Goal: a uniaxial stress of -3.2 GPa for BaMgTe2O7 (Ama2), within 0.6 GPa, set by strain along [100] under uniaxial stress. All runs are r2SCAN calculations in VASP. Only the following settings are available for runs: -3, -1.5, +1.5 and +3 %.

At +3 %, the result is 5.8 GPa. The current value is too high, and more stretching needs more tensile stress. The search therefore moves to -1.5 %. The result there is -3.1 GPa. The target is met within the tolerance, which ends the search.